At which biaxial strain in the (100) plane does the in-plane stress of ZrCu (Cmcm) come to 3.5 GPa, within 0.5 GPa? We answer this with PET-OMat-S calculations in UPET. Only the following settings can be computed: -3, -1.5, +1.5 and +3 %.

A run at −1.5 % comes first. It returns −1.9 GPa. The value so far is too low. We know that more stretching needs more tensile stress. The next setting is therefore +3 %. It gives 5.0 GPa. Draw a straight line through the last two points. It meets the target near +2.0 %. At +1.5 %, the closest setting, we get 2.6 GPa. The settings +1.5 % and +3 % are neighbours. The target 3.5 GPa lies between their results. Neither result is within the tolerance. The closest is +1.5 %, with 2.6 GPa. A straight line between the two results reaches the target at about +2.1 %.

All runs from the steps above are collected below in the order in which they were made.

```
strain (%)  in-plane stress (GPa)
−1.5                         −1.9
3                             5.0
1.5                           2.6
```